### Finding the pressure that gives Pb3AsPO8 (R3m) a target band gap

Using r2SCAN in VASP 6.6.1, the pressure was adjusted from run to run to bring the band gap of Pb3AsPO8 (R3m) to 3.748 eV, within 0.008 eV. The crystal structures had been relaxed beforehand with LDA, not with the method used for these calculations. The available settings are limited to 0, 2, 4 and 8 GPa.

The search begins at 0 GPa, which yields 3.661 eV. An undershoot at the very first run, which used the outermost setting, leaves a single direction open. Moving one step in that direction, to 2 GPa, gives 3.711 eV. The last two runs, joined by a straight line, point to about 3.5 GPa. Taking the nearest available setting, 4 GPa, gives 3.753 eV. The result falls within the tolerance, which completes the search.